Among 9 crystals that contain nitrogen, I searched for one whose effective electron mass equals 0.7 mₑ to within 0.1 mₑ, using PBE calculations in VASP, one candidate at a time. Earlier calculations provide the band gap for each candidate, as listed in the following table.

```
candidate    structure  band gap (eV)
Li16Nb2N8O         R-3          3.450
SiGeSn2N4         Pma2          0.827
YSc2AlN4          P4mm          0.426
ScInN2           P-4m2          1.199
YGaN2           Pmc2_1          1.192
ScGaN2          Pmc2_1          2.383
KNO3               R3m          2.969
Al2Ga3In3N8         Cm          0.753
Sc8GaInN10         P-1          0.589
```

I picked the next candidate using a trend seen in earlier results for crystals that contain nitrogen, where those with a larger band gap mostly also have a larger effective electron mass. Starting with YSc2AlN4, I obtain 0.2 mₑ. Because this is too low, I picked YGaN2 next, with a larger band gap (1.192 eV). The calculation yields 0.2 mₑ. Since the result falls short of the target, the next candidate has a larger band gap. I took ScGaN2 (2.383 eV) and obtained 0.3 mₑ. To raise the result, I turned to KNO3, which has a larger band gap of 2.969 eV. Its result is 2.6 mₑ. I stopped the search at this point. The results and the search rule put the wanted band gap between 2.383 eV and 2.969 eV, but no untried candidate lies in this interval. Of the crystals I computed, ScGaN2 came closest, at 0.3 mₑ.